This entry seeks, among 8 films that contain indium, one with a surface energy of 0.481 J/m², within 0.010 J/m². The surface energy is calculated for one candidate at a time with PBE in VASP. Each candidate's mean nearest-neighbour distance, taken from earlier calculations, is shown in the following table.

```
candidate	crystal structure	film	mean nearest-neighbour distance (Å)
InNi4Sb(11-20)	P-6m2	6.4 Å	2.5581
In3Sb2As(100)	I-4m2	6.9 Å	2.7792
InAg(100)	C2/m	7.2 Å	2.9865
GaInSb2(010)	Cm	11.6 Å	2.9178
In5AsP4(11-20)	R3m	8.5 Å	2.5652
AgInTe2(11-20)	R3m	4.7 Å	2.7422
InCuTe2(110)	I-42d	6.7 Å	2.6110
In3AsPN(010)	Cm	6.1 Å	2.3064
```

Earlier results for films that contain indium show that those with a larger mean nearest-neighbour distance mostly have a lower surface energy. This guides the choice among the candidates.

1. For InNi4Sb(11-20), the first candidate, the calculation gives 1.040 J/m².
2. Too high a value calls for a larger mean nearest-neighbour distance. The candidate InAg(100), with 2.9865 Å, is calculated next and gives 0.478 J/m².

This crystal matches the target of 0.481 J/m² and is the one that was looked for. The search ends after two runs.